Using MACE-MPA-0 in MACE, we determine at which pressure the volume per atom of YCuSO (Pmm2) comes to 14.636 Å³, within 0.100 Å³. Calculations are available only at the following settings: 0, 5, 10, 15 and 20 GPa.

We begin at 0 GPa, where the calculation gives 17.228 Å³. The value so far is too high. Since pressure lowers the volume per atom, the next setting to try is 10 GPa, which gives 15.618 Å³. From the last two runs, a linear estimate places the target at roughly 16.1 GPa. The next run is at 15 GPa, the closest available setting, and yields 15.063 Å³. Drawing a straight line through the last two points gives about 18.8 GPa for the target. The nearest setting we can use is 20 GPa. It gives 14.627 Å³. That result is close enough to the target of 14.636 Å³, and no further runs are needed.